For CoRh (WC type), we look for the biaxial strain in the (0001) plane that gives a density of 10.760 g/cm³ (within 0.020 g/cm³). Calculations with PBEsol in the unnamed plane-wave code will tell us. Keep in mind that we cannot pick any setting we like. Runs exist for 0, +1, +2 and +3 % and nothing else.

First try: 0 %. This gives 10.923 g/cm³.

So far the value is too high. Since stretching a crystal usually lowers its density, the search moves to +2 %. That run gives 10.624 g/cm³.

A linear estimate gives about +1.1 %. We pick +1 %, the closest available setting. The run gives 10.770 g/cm³.

This is close enough to the target of 10.760 g/cm³. We stop here.